Among 11 crystals that contain hafnium, we look for a band gap of 2.8 eV, within 0.2 eV. Calculations with PBEsol in Quantum ESPRESSO handle one candidate at a time. The atomic positions and cells come from an earlier relaxation with PBE. The mean atomic mass of each candidate is known in advance, as the table shows:

```
candidate             mean atomic mass (u)
Sr2ZrHfO6 (P4/mmm)                      54
HfTa3Si4 (Pmm2)                        104
MgHfSi2O7 (C2)                          34
ZrHf4C5 (R-3m)                          87
ZrHfTi2S8 (Amm2)                        52
Sr2HfTiO6 (I4/m)                        50
HfTiO4 (Pc)                             48
ZrHf3O8 (P-4m2)                         63
HfO2 (P4_2/mnm)                         70
CsRbHf2Cu2N4 (I-42m)                    76
HfSi2SnO8 (P-4)                         40
```

Among crystals that contain hafnium, a higher mean atomic mass usually goes with a smaller band gap. The search uses this as a guide. We start with HfSi2SnO8. The calculation gives 3.6 eV. The result is too high. The next pick is HfTiO4, with a higher mean atomic mass of 48 u. It returns 2.8 eV. That makes this crystal the answer. It took two runs to find it.